This search uses GFN1-xTB in tblite 0.8.0 to find the biaxial strain in the (11-20) plane at which HfSi2N4 (R3m) reaches a band gap of 1.35 eV within 0.01 eV. The available settings are -3, -2, -1 and 0 %. Any answer therefore has to be one of these values.

At 0 %, the starting point, the calculation yields 1.41 eV. With the starting setting at one extreme and its result too high, the remaining options all lay in one direction. Following that direction, -1 % was run next and gave 1.39 eV.

A straight line through the last two runs reaches the target at about -3.0 %. The nearest available setting is -3 %, which gives 1.32 eV. A linear estimate from the last two runs puts the target at roughly -2.1 %. The nearest setting available is -2 %, and the run there yields 1.35 eV. The value is within the tolerance, which completes the search after four runs.